**Adjusting pressure to reach a target refractive index at 589 nm in SrSnO3 (I4/mcm)**

This search finds the pressure that brings the refractive index at 589 nm of SrSnO3 (I4/mcm) to 2.189, with a tolerance of 0.007. All runs were done with PBEsol in VASP 6.6.1. Keep in mind that the calculations are available at 0, 1.5, 3 and 6 GPa and at no other settings.

Starting at 3 GPa, we obtain 2.201. Since the value is too high and one run says nothing about direction, we add a run at 1.5 GPa, which yields 2.224.

The last step went the wrong way, so the next run is at 6 GPa, on the other side. It gives 2.168. This search finds no acceptable setting. The results for the adjacent settings 3 GPa and 6 GPa lie on either side of 2.189, and both fall outside the tolerance. 3 GPa is closer, with 2.201. By linear interpolation, the target corresponds to roughly 4.1 GPa.